This search looked for a density of 5.26 g/cm³, within 0.10 g/cm³, among 14 crystals of space group Cm that contain oxygen. The density was computed candidate by candidate with PET-OMAD-S in UPET.

Known values of the mean atomic mass for the candidates were as follows.

```
candidate   mean atomic mass (u)
Zr2TiGeO8                   35.9
MgZn4O5                     36.6
Al3GaO6                     24.7
PbGeO3                      65.6
SiGeN2O                     28.9
ZrHfTi2O8                   41.1
MgVSbO6                     32.6
Y3AlO6                      39.0
LuAlGaInO6                  48.2
Zn2CdO3                     48.5
NbVO5                       32.0
ZnCdO2                      52.4
Zn4S3O                      46.7
Hf2N2O                      80.2
```

For crystals of space group Cm that contain oxygen, earlier results indicated that the density was mostly higher when the mean atomic mass was higher. Candidates were picked on that basis.

For LuAlGaInO6, the first candidate, the result was 7.11 g/cm³. The result lay above the target. The next candidate, Zr2TiGeO8, had a lower mean atomic mass (35.9 u) and gave 4.56 g/cm³. From the last two points, a straight line gave about 39.3 u for the mean atomic mass at the target. Y3AlO6, with 39.0 u, was nearest among those left and gave 4.67 g/cm³. Since the value fell short of the target, ZrHfTi2O8 was chosen for its higher mean atomic mass of 41.1 u. Its result was 5.20 g/cm³. The match was found here, after four runs.